Finding the biaxial strain in the (010) plane that gives Ir2RuWO8 (Cmmm) a chosen strain normal to the plane

The task is to find the biaxial strain in the (010) plane at which Ir2RuWO8 (Cmmm) has a strain normal to the plane of -0.269 %, within 0.050 %, using PET-OMat-S in UPET. The choice is limited to -1, -0.5, +0.5 and +1 %, since runs are possible only there.

A first run at -0.5 % yields 0.259 %. +1 % comes next and gives -0.538 %. It was chosen because the value so far is too high and a crystal that is stretched in a plane usually gets thinner across it.

A linear estimate from the last two runs puts the target near +0.49 %. The closest available setting is +0.5 %, which gives -0.277 %. This meets the target: at +0.5 % the value is -0.277 %, found after three runs.